### Candidate search for a specified electron affinity among films that contain oxygen

This search looked for a crystal among 9 films that contain oxygen whose electron affinity was 5.04 eV to within 0.10 eV. Each candidate was calculated separately with r2SCAN+rVV10 in the unnamed code. Before these calculations, the structures had been relaxed with r2SCAN.

Earlier calculations had already given band gap for every candidate. These values are listed below.

```
candidate       crystal structure    film  band gap (eV)
TaVO5(010)                 P2_1/m   5.6 Å          2.442
NbNiO4(001)                  P2/c   9.9 Å          0.580
Ba2FeBiO6(110)              Fm-3m   5.8 Å          1.204
AlGaO3(010)                    Cc   5.6 Å          3.710
CrIn2TeO8(010)               Cmmm   3.4 Å          0.254
NbVO4(110)                 I4_1md   9.4 Å          0.430
TaCrO4(110)                I4_1md   7.0 Å          1.745
CdHClO(11-20)              P6_3mc   7.3 Å          3.560
PbSO3(010)                 P2_1/m  10.6 Å          3.453
```

For films that contain oxygen, earlier results indicated that electron affinity mostly fell as band gap rose, with a larger band gap giving a smaller electron affinity. Candidates were chosen accordingly. The first candidate was CdHClO(11-20), with an electron affinity of 3.89 eV. To bring the value up toward the target, TaVO5(010) was taken next for its smaller band gap of 2.442 eV. The result was 4.80 eV. The last two results, joined by a straight line, suggested a band gap of about 2.147 eV. The next run was therefore for TaCrO4(110), at 1.745 eV, and gave 5.10 eV. This crystal was accepted as the one sought, which ended the search.